The aim is to establish, by r2SCAN calculations in VASP, the pressure at which the mean nearest-neighbour distance of Sn (bcc) equals 3.21 Å to within 0.01 Å. Calculations can only be run at the following settings: 0, 1.5, 3 and 4.5 GPa.

We began at 0 GPa, which gives 3.27 Å. With the current result too high, the search moves to 3 GPa, because pressure usually brings the atoms closer together. The new value is 3.21 Å. That lies within tolerance, and no further runs are needed.